The aim is to find the pressure at which SnSiO4 (C2) has a band gap of 3.134 eV, within 0.050 eV. The band gap is calculated with revTPSS in VASP. Before these calculations, all structures had been relaxed with LDA. Runs are possible only at the following settings: 0, 1.5, 3 and 6 GPa.

Starting point: 1.5 GPa, with a result of 3.265 eV.
The value is too high. With a single run the direction is unknown, so a second run follows at 6 GPa, giving 2.303 eV.
Between 1.5 GPa and 6 GPa the value crosses the target. At 3 GPa the result is 3.124 eV.
This meets the target of 3.134 eV within the tolerance, and the search is complete after three runs.
Between the runs, the interpolated setting for exactly 3.134 eV is about 2.89 GPa.